# Biaxial strain in the (0001) plane at which LiO (P6_3/mmc) attains the wanted volume per atom

The biaxial strain in the (0001) plane at which the volume per atom of LiO (P6_3/mmc) reaches 8.218 Å³ within 0.020 Å³ is sought. It is determined by PBEsol calculations with CP2K 2026.2. Only -1.5, -0.75, 0, +0.75 and +1.5 % are supported as settings for new runs.

The first run, at 0 %, gives 8.118 Å³.

It is known that stretching a crystal usually gives it more volume. With the current value too low, +0.75 % was therefore chosen next, and 8.230 Å³ was obtained.

Since the target is reached within the tolerance, the search is complete.

From interpolation between the runs, about +0.670 % would give exactly 8.218 Å³.